Screening crystals that contain carbon by mean nearest-neighbour distance

Using r2SCAN in the unnamed plane-wave code, we calculate the mean nearest-neighbour distance of 12 crystals that contain carbon one at a time until one reaches 2.37 Å, within 0.03 Å. The table lists the mean atomic mass of each candidate, which we already know.

| candidate | structure | mean atomic mass (u) |
|---|---|---|
| GeC2O6 | C2 | 21.4 |
| SnC | R3m | 65.4 |
| W4C3 | Cmmm | 110.2 |
| Ag3Te2C3SN3 | Cm | 57.4 |
| V2CN | P-6m2 | 32.0 |
| Ti6AlSiC4 | P-6m2 | 32.5 |
| Ta4AlC3 | P6_3/mmc | 98.4 |
| Al2GeC | P6_3/mmc | 34.7 |
| Si5Ge5C2 | P3m1 | 44.0 |
| Hf3AlC2 | P6_3/mmc | 97.7 |
| K2CO3 | P2_1/c | 23.0 |
| MoSiC2 | Ima2 | 37.0 |

Earlier results for crystals that contain carbon show that those with a higher mean atomic mass mostly have a larger mean nearest-neighbour distance. We use this to guide the choice.

Our first choice, Si5Ge5C2, yields 2.18 Å. We need a higher value, so we choose SnC, with a higher mean atomic mass of 65.4 u. Its result is 2.18 Å. The value is too low. Next comes Hf3AlC2, whose mean atomic mass of 97.7 u is higher, and it gives 2.38 Å. So this is the crystal we want. The search takes three runs in total.